The search concerns In2SeS (P-6m2) and asks which biaxial strain in the (0001) plane brings its band gap to 1.167 eV, within 0.030 eV. The answer is obtained from HSE06 calculations in VASP. The geometries were not optimized with the present method. They had been relaxed with PBE+D3(BJ) in advance. Calculations are available only at 0, +1, +2 and +3 %.

The search begins at 0 %, where the result is 1.350 eV. A value that is too high at the very edge of the range leaves only one direction open. Accordingly, +2 % is tried next, with a result of 0.971 eV.

On a linear estimate from the last two points, the target would be met at about +1.0 %. A run at +1 %, the nearest setting available, gives 1.159 eV. This lies within the tolerance, and no further runs are required.